Our task is to find, among 8 crystals of space group P3m1 that contain sulfur, a crystal with a minimum direct gap of 0.928 eV, within 0.030 eV. Each candidate is calculated in turn with PBEsol, using VASP. The following table summarises the formation energy for all candidates, as obtained in earlier calculations.

| candidate | formation energy (eV/atom) |
|---|---|
| SrHfS3 | −1.64 |
| Cd3Pb3SeS5 | −0.45 |
| Cd5PbS6 | −0.55 |
| HgPb2Te2S | −0.16 |
| BaHfS3 | −1.61 |
| Mg3Cd3Se5S | −0.90 |
| CaHfS3 | −1.62 |
| Mg3Zn2CdS6 | −1.06 |

Among crystals of space group P3m1 that contain sulfur, a higher formation energy has mostly gone together with a smaller minimum direct gap in earlier results. We use this trend to decide which candidate to try next. For the first candidate, Cd5PbS6, the minimum direct gap comes to 1.163 eV. This is too high, so a crystal with a higher formation energy is chosen next: HgPb2Te2S, with a formation energy of −0.16 eV/atom. It gives 0.554 eV. If we draw a straight line through the last two results, the target falls at a formation energy of roughly −0.40 eV/atom. The closest remaining candidate is Cd3Pb3SeS5, at −0.45 eV/atom, which yields 0.943 eV. Since this is within the tolerance of the target, this crystal is the one we were looking for.